At which share of In replaced by Al does the lattice parameter b of ScInN2 (C2/m) come to 3.0620 Å, within 0.0100 Å? The question is addressed by calculations with r2SCAN, carried out in VASP 6.6.1. Runs can be carried out at 0, 33.3, 66.7 and 100 %, and at no other settings.

Starting at 33.3 %, the calculation returns 3.1778 Å.

This is above the target, and a single run does not show in which direction to move, so a second run is made at 66.7 %. It gives 3.1087 Å.

A straight line through the last two runs reaches the target at about 89 %. The nearest available setting is 100 %, which gives 3.0361 Å.

The target 3.0620 Å falls between the results for 66.7 % and 100 %, which are adjacent settings. Both miss the tolerance. Closest: 100 %, at 3.0361 Å. A straight line between the two results crosses the target near 88 %.